At which pressure does the lattice parameter c of Si4Ge4SnC (R3m) come to 47.71 Å, within 0.03 Å? This is answered with calculations using PBEsol in CP2K. The choice is limited to 0, 1, 2 and 4 GPa, because runs were possible only at these settings.

We start at 2 GPa, which gives 47.98 Å. Up to this point the value was too high. It is known that pressure usually shortens the lattice parameters, so the search moved to 4 GPa and obtained 47.70 Å. This meets the target within the tolerance, which ended the search.